### Matching a required electron affinity within a set of single layers

Which of 16 single layers reaches an electron affinity of 5.206 eV within 0.080 eV? I address this with SCAN calculations in GPAW 26.7.0, one candidate after another. All structures were relaxed with PBEsol prior to the calculations reported here. For each candidate, earlier calculations provide the band gap, which I list below.

| candidate | band gap (eV) |
|---|---|
| BiSbI6 | 2.5 |
| GaIn2S3 | 2.5 |
| Sc2Sb2Te3S3 | 1.0 |
| SnSeO4 | 3.8 |
| WMoSe4 | 1.6 |
| ZrHfS4 | 1.4 |
| SbI3 | 2.4 |
| SnSe2 | 1.0 |
| SnSO4 | 4.8 |
| BiI3 | 2.8 |
| ZrSnS4 | 0.6 |
| HfTiSe2S2 | 0.9 |
| Sb2As2Te3S3 | 0.3 |
| CrCl3 | 3.1 |
| GeP | 1.9 |
| TiSn2S6 | 0.9 |

In earlier results for single layers, candidates with a larger band gap mostly showed a smaller electron affinity. I choose the next candidate accordingly. I start with GaIn2S3, whose electron affinity comes out as 4.075 eV. Too low. A crystal with a smaller band gap comes next, namely HfTiSe2S2 at 0.9 eV, which gives 5.715 eV. A straight line through the last two results puts the target at a band gap of about 1.4 eV. Of the remaining candidates, ZrHfS4 (1.4 eV) comes closest and gives 5.270 eV. The value agrees with 5.206 eV within the tolerance, so this crystal is the answer to the search.